Which of 12 crystals that contain aluminium has a formation energy of -0.6454 eV/atom, within 0.0400 eV/atom? To find out, the formation energy is calculated with r2SCAN in VASP for one candidate at a time. As a starting point, earlier calculations supply the mean nearest-neighbour distance of each candidate, summarised below.

| candidate | structure | mean nearest-neighbour distance (Å) |
|---|---|---|
| Ti3Al | P6_3/mmc | 2.82 |
| Al2GaSb3 | Cc | 2.66 |
| Zn2AlPN4 | I-4 | 1.78 |
| CaAl2 | P6/mmm | 2.85 |
| Al2GaAs3 | P3m1 | 2.46 |
| NbAlCuRu | Pmmm | 2.63 |
| Ti4AlInN2 | P-6m2 | 2.29 |
| Mo2AlC | P6_3/mmc | 2.28 |
| Al4CuAgPt2 | Cmmm | 2.62 |
| Al4As3P | Cm | 2.42 |
| LaAlO3 | R3m | 1.96 |
| AlGa2As2N | Cm | 2.11 |

For crystals that contain aluminium, earlier results indicate that the formation energy is mostly higher where the mean nearest-neighbour distance is larger. The choice of candidates follows this trend.

We begin with CaAl2, whose formation energy comes out at -0.2786 eV/atom.

This is too high, so the next candidate should have a smaller mean nearest-neighbour distance. We take Al2GaSb3, with a mean nearest-neighbour distance of 2.66 Å, and obtain -0.2366 eV/atom.

Here the rule of thumb fails, since Al2GaSb3 lies further from the target than before. Other factors besides the mean nearest-neighbour distance play a part, and the search continues. To bring the value down, the next candidate is Al2GaAs3, with a smaller mean nearest-neighbour distance, namely 2.46 Å. Its result is -0.5719 eV/atom.

Drawing a straight line through the last two results, we expect the target near a mean nearest-neighbour distance of 2.42 Å. The closest remaining candidate is Al4As3P (2.42 Å), which yields -0.6501 eV/atom.

The result agrees with the target within the tolerance, so the search ends with this crystal.